The goal is a minimum direct gap of 1.223 eV for Bi2Te3 (single layer), within 0.005 eV. The setting varied is the biaxial strain in its plane. Calculations use PBE in GPAW. Only the settings -1, -0.5, 0, +0.5 and +1 % are available for runs.

The search starts at 0 %. The result is 1.237 eV.

The value is too high. One run is not enough to know which way to go. A second run at +0.5 % provides this. It gives 1.212 eV.

Between 0 % and +0.5 % there is no further setting to try. The target of 1.223 eV falls between their two results, but both miss the tolerance. The best available setting is +0.5 %, which gives 1.212 eV. A linear estimate puts the target at roughly +0.28 %.